What biaxial strain in the (11-20) plane gives MgSiO3 (R-3) an in-plane stress of 10.3 GPa, within 1.0 GPa? PBEsol calculations in VASP provide the answer. Calculations are available only at -3, -1.5, +1.5 and +3 %.

The first result, at -1.5 %, is -6.5 GPa. +3 % comes next and gives 10.7 GPa. It was chosen because the value so far is too low and more stretching needs more tensile stress. This is within the tolerance, so the search ends after two runs. Between the runs, exactly 10.3 GPa corresponds to about +2.90 %.